We sought the pressure at which the lattice parameter c of W6Mo (C2/m) reaches 2.723 Å, within 0.002 Å, using EAM calculations in LAMMPS. Calculations are available only at 0, 3, 6 and 12 GPa.

The first run, at 0 GPa, gave 2.741 Å.

So far the result is too high. It is known that pressure usually shortens the lattice parameters. The search therefore moves to 6 GPa. There the value is 2.723 Å. This meets the tolerance. In total, the search required two runs.